Problem: which of 13 crystals of three elements has a Young's modulus of 66.9 GPa, within 2.0 GPa? The Young's modulus is calculated with rev-vdW-DF2 in Quantum ESPRESSO, one candidate at a time.

For each candidate, the mean nearest-neighbour distance is already available from previous calculations:

```
candidate         structure  mean nearest-neighbour distance (Å)
InGeTe3               P-31m                               2.6572
MoTeSe               P6_3mc                               2.6119
Ge2TeS                  R3m                               2.6963
ZrSeS                  P2/m                               2.6096
MoTeSe                P-6m2                               2.6417
HfSeS                  P3m1                               2.5861
Ga2TeSe                 R3m                               2.5205
AlSiSe                 R-3m                               2.4214
BaSnO2                 P4mm                               2.3391
HgGeSe                 P3m1                               2.7799
KZnF3      cubic perovskite                               2.2083
AlBN2                    Pm                               1.5373
GaInS2                   Cm                               2.4198
```

For crystals of three elements, earlier results indicate that the Young's modulus is mostly lower where the mean nearest-neighbour distance is larger. The choice of candidates follows this trend.

First candidate: HgGeSe, with 17.9 GPa. The value is below the target. The next candidate, GaInS2, has a smaller mean nearest-neighbour distance of 2.4198 Å and yields 52.8 GPa. The linear estimate from the last two results is a mean nearest-neighbour distance of about 2.2743 Å. The closest remaining candidate is BaSnO2, at 2.3391 Å, which gives 68.3 GPa. This crystal meets the target 66.9 GPa within the tolerance, so it is the one sought. The search ends after three runs.